Selection of a crystal by maximum atomic spin moment from crystals of space group I-4m2

The aim is to find which of 9 crystals of space group I-4m2 has a maximum atomic spin moment of 3.816 μB, within 0.200 μB. The maximum atomic spin moment is calculated with r2SCAN in VASP, one candidate at a time. Each candidate's mean nearest-neighbour distance, as obtained in earlier calculations, is given in the table.

| candidate | mean nearest-neighbour distance (Å) |
|---|---|
| NbVO4 | 1.978 |
| SrMnAuAs2 | 2.767 |
| SmGa3Au | 2.680 |
| SrMnAgAs2 | 2.768 |
| TiTaO4 | 1.992 |
| SrMnCuAs2 | 2.658 |
| SmGa3Pt | 2.671 |
| SmGa3Pd | 2.673 |
| CoNi2Ru3Si3 | 2.356 |

Earlier results for crystals of space group I-4m2 show that those with a larger mean nearest-neighbour distance mostly have a larger maximum atomic spin moment, which guides the choice. The maximum atomic spin moment of SmGa3Pd, the first candidate, comes out as 5.333 μB. To lower the result, CoNi2Ru3Si3 is chosen for its smaller mean nearest-neighbour distance of 2.356 Å. It gives 1.432 μB. Too low, so we move to a larger mean nearest-neighbour distance: SmGa3Pt, with 2.671 Å, gives 5.324 μB. The result is too high. Next is SrMnCuAs2, whose mean nearest-neighbour distance is smaller (2.658 Å), giving 3.904 μB. At 3.904 μB, SrMnCuAs2 reaches the target of 3.816 μB. In total, four runs were needed.